The question was which strain along a shortest lattice vector under uniaxial stress brings the minimum optical phonon frequency of HfSeS (single layer) to 114.84 cm⁻¹, give or take 0.50 cm⁻¹. I answered it with MACE-MPA-0 runs in MACE 0.3.16. The calculations can only be done at 0, +0.8, +1.6 and +3.2 %, so those are the values to pick from.

I started at 0 %. That gave 115.74 cm⁻¹. The value from the first run was too high, and that run already used an extreme setting. So the search can only go one way. +1.6 % comes next and gives 111.28 cm⁻¹. The target lies between the results at 0 % and +1.6 %. So I tried +0.8 %, which lies between them. It gave 113.44 cm⁻¹. Between 0 % and +0.8 % there is no other setting. The target of 114.84 cm⁻¹ is between their results, yet neither is within the tolerance. So I stop here. The closest is 0 %, at 115.74 cm⁻¹. Interpolating gives about +0.31 %.